13 films with (10-10) faces. Looking for an ionisation energy of 3.294 eV (within 0.100 eV). One calculation per candidate, PBEsol in VASP 6.6.1.

The table lists the band gap for each candidate. These values come from earlier calculations.

| candidate | crystal structure | film | band gap (eV) |
|---|---|---|---|
| AlN(10-10) | wurtzite | 13.5 Å | 2.7 |
| ScAuO2(10-10) | P6_3/mmc | 8.4 Å | 1.9 |
| K2HgAs(10-10) | P6_3/mmc | 9.0 Å | 0.2 |
| VAlC2(10-10) | P6_3mc | 14.3 Å | 0.0 |
| Pb2SeS(10-10) | R-3m | 4.9 Å | 1.1 |
| GaP(10-10) | wurtzite | 13.3 Å | 1.2 |
| Al5GaN6(10-10) | P31m | 14.1 Å | 3.0 |
| Ga5InAs6(10-10) | P31m | 18.2 Å | 0.8 |
| Zn2SeS(10-10) | P6_3mc | 6.7 Å | 1.7 |
| ZnSe(10-10) | P6_3mc | 6.9 Å | 1.6 |
| CaLiP(10-10) | P-62m | 18.0 Å | 1.0 |
| MgZnO2(10-10) | R-3m | 3.5 Å | 1.5 |
| ZnTe(10-10) | P6_3mc | 5.0 Å | 0.2 |

Among films with (10-10) faces, earlier results link a larger band gap to a higher ionisation energy in most cases. The choice follows this. First calculation, CaLiP(10-10): 2.878 eV. This is below the target, so a crystal with a larger band gap is next: MgZnO2(10-10), with 1.5 eV. It gives 5.462 eV. Linear estimate for band gap: 1.1 eV. Pb2SeS(10-10) is closest among those left, with 1.1 eV. Value 4.751 eV. Result: none. Wanted a crystal with a band gap between 1.0 eV and 1.1 eV. This follows from the results so far and the rule that guided the search. No remaining candidate has a value there. CaLiP(10-10) was nearest, at 2.878 eV.